We look for the biaxial strain in the (100) plane at which HfTi3Si8 (Amm2) has a mean nearest-neighbour distance of 2.484 Å, within 0.001 Å, using PBEsol in VASP. Runs are possible only at the following settings: -3, -2, -1 and 0 %.

At -2 %, the first result is 2.488 Å. The current result is too high. We know that stretching a crystal usually moves its atoms apart, so we move to -3 %, and the value there is 2.484 Å. This meets the target of 2.484 Å within the tolerance, so no further runs are needed. In total the search took two runs.